Calculations with PBE+D3(BJ), performed in VASP, are used to find the pressure at which SiGeN2F2 (Cmmm) has a mean nearest-neighbour distance of 1.8648 Å, allowing a deviation of 0.0005 Å. Calculations are available only at the settings 0, 1.5, 3, 4.5 and 6 GPa.

Starting at 0 GPa, the calculation produces 1.8752 Å. At this stage the value was too high. It is known that pressure usually brings the atoms closer together. The search therefore turned to 1.5 GPa, and the result was 1.8729 Å. A straight line through the last two runs reaches the target at about 6.8 GPa. The nearest available setting is 6 GPa, which gives 1.8646 Å. The result falls within the tolerance, which ends the search after three runs.